**Finding the biaxial strain in the (001) plane that gives CaMoO4 (I4_1/a) a chosen in-plane stress**

For CaMoO4 (I4_1/a) I look for the biaxial strain in the (001) plane at which the in-plane stress comes to −3.0 GPa, within 0.3 GPa, using SevenNet-0 calculations in SevenNet. My calculations are limited to the following settings: -2, -1, +1 and +2 %.

I begin at +2 %, which gives 2.3 GPa. Since the value is too high and more stretching needs more tensile stress, I shift to +1 %. The result there is 1.2 GPa. Drawing a straight line through the last two results, I expect the target near −2.8 %. I take the closest available setting, −2 %, and get −3.0 GPa. That meets the target: at −2 % the value is −3.0 GPa, and it took three runs.